Finding the share of Cd replaced by Zn that gives CdS (wurtzite) a target band gap

For CdS (wurtzite), the share of Cd replaced by Zn is varied until the band gap comes to 2.1 eV within 0.1 eV. Runs use VASP with PBE. Only the settings 0, 16.7, 66.7, 83.3 and 100 % are available for runs.

The search starts at 0 % with a result of 1.1 eV.
The value from the first run, made at an end of the range, is too low. The settings left all lie on one side. The next run uses 66.7 % and yields 1.7 eV.
The last step moved toward the target without reaching it. At 83.3 %, further on, the result is 1.8 eV.
The direction was right but the step too short. Going further, to 100 %, gives 2.1 eV.
The result lies within the tolerance of the target, and the search stops after four runs.

The following table gives every run in order of execution.

```
share replaced (%)  band gap (eV)
0                             1.1
66.7                          1.7
83.3                          1.8
100                           2.1
```